## Search over share of Bi replaced by Sb for a chosen lattice parameter a of Bi2Se2S (R-3m)

For Bi2Se2S (R-3m) we search for the share of Bi replaced by Sb that gives a lattice parameter a of 7.116 Å within 0.009 Å. Each run is an rVV10 calculation in the unnamed code. The setup allows runs at 0, 25, 50, 75 and 100 % and at nothing in between.

A first calculation at 100 % yields 7.056 Å.

The first run sat at one end of the available range and came out too low, so only settings on one side remain. The next run uses 50 % and gives 7.155 Å.

A straight line through the last two runs reaches the target at about 70 %. The nearest setting we can use is 75 %, and it gives 7.119 Å.

This is close enough to the target of 7.116 Å, and the search stops after three runs.